Which of 14 crystals of space group R3m that contain germanium has an estimated Vickers hardness of 7.3 GPa, within 0.1 GPa? We calculated the estimated Vickers hardness with PET-OMAD-S in UPET, one candidate at a time.

Earlier calculations provide the bulk modulus for all candidates, as summarised below.

| candidate | bulk modulus (GPa) |
|---|---|
| Si3Ge11 | 69 |
| Si3Ge7 | 71 |
| Ge9Sn | 59 |
| Si5Ge3Sn2 | 67 |
| Si5Ge4Sn | 71 |
| Si7GeSn2 | 71 |
| Si3Ge | 82 |
| Si9Ge | 86 |
| Ge11Sn3 | 56 |
| Si4Ge4SnC | 78 |
| Si7GeC8 | 209 |
| SiGe9 | 67 |
| Si3Ge5Sn2 | 62 |
| Si5Ge4C | 88 |

Earlier results for crystals of space group R3m that contain germanium show that those with a higher bulk modulus mostly have a higher estimated Vickers hardness. This trend was used to guide the choice among the candidates.

For Si3Ge7, the first candidate, the calculation yields 6.5 GPa.

Since the result is too low, Si4Ge4SnC, whose bulk modulus is higher at 78 GPa, was calculated next, giving 5.4 GPa.

The value for Si4Ge4SnC departs further from the target, against the expected trend, so the bulk modulus evidently does not determine the outcome alone. To raise the result, we selected a crystal with a higher bulk modulus: Si5Ge4C, at 88 GPa. Its calculation yields 7.3 GPa.

This crystal thus satisfies the target of 7.3 GPa within the tolerance and is the one sought.